A target effective electron mass among crystals of 5 elements

Among 11 crystals of 5 elements, the aim is to find one with an effective electron mass of 0.47 mₑ, within 0.06 mₑ, by calculating the effective electron mass with r2SCAN in VASP for one candidate after another. For each candidate, earlier calculations give the minimum direct gap shown in the table.

| candidate | minimum direct gap (eV) |
|---|---|
| AlGaCu2Te2Se2 (C2) | 0.858 |
| Ta2NbTl3B2O12 (Amm2) | 2.603 |
| LuTaSiGeO8 (I-4m2) | 4.014 |
| ZrHfSiGeO8 (P-1) | 2.051 |
| MgZn2CdSi2O8 (C2) | 3.277 |
| NaLiSc2Hf4O12 (Pm) | 4.625 |
| BaSrZrSnO6 (F-43m) | 5.067 |
| ZnAg2GeSe2S2 (Fmm2) | 0.416 |
| LuAl2CNO (R-3m) | 1.625 |
| NaGaHg2Se3S (Cm) | 0.733 |
| Mg3Si2Ge2SnN8 (P1) | 2.254 |

The choice is guided by earlier results for crystals of 5 elements: in these, a larger minimum direct gap mostly comes with a larger effective electron mass.

The first candidate is LuTaSiGeO8, and its effective electron mass comes out as 1.80 mₑ. With the result above the target, NaGaHg2Se3S is chosen for its smaller minimum direct gap of 0.733 eV. It gives 0.10 mₑ. On a straight line through the two latest results, the target lies near a minimum direct gap of 1.447 eV. Among the remaining candidates, LuAl2CNO (1.625 eV) is closest and yields 0.36 mₑ. A straight line through the last two results puts the target at a minimum direct gap of about 2.002 eV. Of those left, ZrHfSiGeO8 comes nearest (2.051 eV), and it gives 0.45 mₑ. Since this is within the tolerance of the target value, this crystal is the one that was looked for, found after four runs.